# Going through crystals that contain lutetium to match a transverse speed of sound

Which of 12 crystals that contain lutetium has a transverse speed of sound of 0.8 km/s, within 0.1 km/s? To find out, we run PET-OMAD-S calculations in UPET, one candidate per run. So we start from what earlier calculations give for the volume per atom of each candidate:

| candidate | structure | volume per atom (Å³) |
|---|---|---|
| LuYV2O8 | I-4m2 | 13.03 |
| LuYP2O8 | I-4m2 | 11.79 |
| LuZnSn | half-Heusler | 22.45 |
| Lu3InP | Pm-3m | 25.90 |
| LuPd2Si2 | I4/mmm | 16.30 |
| Na3Lu2YS6 | C2/m | 21.52 |
| LuTl3 | Cu3Au type | 25.30 |
| Lu3ScAu4Sn4 | P-43m | 23.26 |
| Lu3InC | Pm-3m | 21.06 |
| La3Lu4ScS12 | Pm | 22.90 |
| LuHO2 | Pmn2_1 | 10.85 |
| LuMgAlC2 | P-4m2 | 14.76 |

We can lean on earlier results here. For crystals that contain lutetium, a larger volume per atom mostly comes with a lower transverse speed of sound. The first candidate is LuZnSn, and it gives 1.3 km/s. The value is too high. A crystal with a larger volume per atom is taken next, LuTl3 (25.30 Å³), and gives 0.8 km/s. So this is the crystal we were looking for.